Question: at which thickness of a film with (110) faces does the electron affinity of PbTe (rock salt) reach 3.575 eV, within 0.010 eV? The answer is obtained from RPBE calculations in GPAW. Lattice parameters and atomic positions come from an earlier relaxation with LDA. Calculations are available only at 4.5, 9, 13.5 and 18.1 Å.

Run 1: 4.5 Å, result 3.172 eV. The value from the first run, taken at the outermost setting, was too low. This left one side of the range open, and 13.5 Å was tried next, with the result 3.540 eV. The target has not yet been reached in this direction. At 18.1 Å, further on, the value is 3.575 eV. This satisfies the tolerance for the target value 3.575 eV, and the search ends after three runs.

All runs described above are listed below in the order in which they were carried out.

| thickness (Å) | electron affinity (eV) |
|---|---|
| 4.5 | 3.172 |
| 13.5 | 3.540 |
| 18.1 | 3.575 |